Search over pressure for Al (fcc). Target Fermi velocity: 14.97 ×10⁵ m/s within 0.01 ×10⁵ m/s. Each run is a PBE calculation in Quantum ESPRESSO. Calculations can be done for 0, 1.5, 3, 4.5 and 6 GPa and for no other settings.

The first run is at 3 GPa. It gives 14.85 ×10⁵ m/s. Below target. With one point the trend is unknown, so 6 GPa is tried next. Result: 14.77 ×10⁵ m/s.

A straight line through the last two runs reaches the target at about -1.5 GPa. The nearest available setting is 0 GPa. It gives 14.97 ×10⁵ m/s. The value is within the tolerance. The target was 14.97 ×10⁵ m/s. Runs made: three runs.